## Searching crystals that contain aluminium for a given minimum direct gap

Using PBEsol in VASP 6.6.1, we go through 13 crystals that contain aluminium one at a time, looking for a minimum direct gap of 3.895 eV within 0.100 eV.

Here is the mean nearest-neighbour distance for each candidate, taken from earlier calculations.

```
candidate     structure  mean nearest-neighbour distance (Å)
Al3InSbAs3           Cm                               2.5030
ScAl2Ga2InN6         Cm                               1.9443
AlGa6Sb7           Imm2                               2.6477
Al3In2AsP4          R3m                               2.4043
ScAlO3             R-3c                               1.9120
Al4GaAs4P           R3m                               2.4275
AlGa2As2P            Cm                               2.3918
AlGa3SbAs3         Amm2                               2.4753
Al3BAs4            Amm2                               2.2762
Al4N3F3              C2                               1.8733
AlBiO3              R3c                               1.9745
YAl5N6            P-3m1                               2.0787
AlGaIn2N4            Cm                               1.9680
```

The choice is guided by earlier results for crystals that contain aluminium, in which those with a larger mean nearest-neighbour distance mostly have a smaller minimum direct gap. Starting with Al3In2AsP4, we get 1.570 eV. Too low, so we move to a smaller mean nearest-neighbour distance and try ScAlO3 (1.9120 Å), which gives 3.957 eV. This crystal meets the target, and we stop after two runs.